## Finding the strain along [1-100] under uniaxial stress that gives SiC (R3m) a chosen volume per atom

In this example, the question is at which strain along [1-100] under uniaxial stress the volume per atom of SiC (R3m) reaches 10.403 Å³, within 0.010 Å³. To answer it, we run calculations with PBE in VASP 6.6.1. Before you choose, check which settings are available. The calculations exist only for -1.2, 0, +1.2 and +2.4 %.

At 0 %, the first run comes out at 10.497 Å³.

So far the value is too high. Since stretching a crystal usually gives it more volume, the next setting should lie on the side this points to, so we try -1.2 %. It gives 10.408 Å³.

This result is close enough to the target of 10.403 Å³, and the search stops here after two runs.